A volume per atom of 11.825 Å³, within 0.500 Å³, is the target for a search among 13 crystals that contain copper. The calculations use SevenNet-0 in SevenNet 0.13.0, one candidate after another. The mean atomic mass of each candidate is already known:

| candidate | structure | mean atomic mass (u) |
|---|---|---|
| Cs2CuAsBr6 | Fm-3m | 88.37 |
| SrCu2O3 | Cmmm | 43.78 |
| Co2CuS4 | spinel | 44.24 |
| In2Cu3Bi | Amm2 | 104.88 |
| Cu2Rh | I4/mmm | 76.67 |
| MgCu3O4 | Cm | 34.87 |
| SrCu2As2 | I4/mmm | 72.91 |
| CoCuAgSn | F-43m | 87.26 |
| CuAg11Sn4 | Pm | 107.81 |
| CaCuAuSn2 | P2/c | 107.60 |
| Mg2Cu3O5 | I-4m2 | 31.92 |
| CoCu2SnS4 | Fmm2 | 54.12 |
| MnCoNi5Cu | Pmmm | 58.86 |

Earlier results for crystals that contain copper show that those with a higher mean atomic mass mostly have a larger volume per atom. This guides the choice among the candidates.

1. The calculation for CoCu2SnS4 comes first and yields 19.655 Å³.
2. This is too high, so the next candidate has a lower mean atomic mass: Mg2Cu3O5, at 31.92 u. It gives 11.836 Å³.

This is the crystal that was looked for, and the search stops here.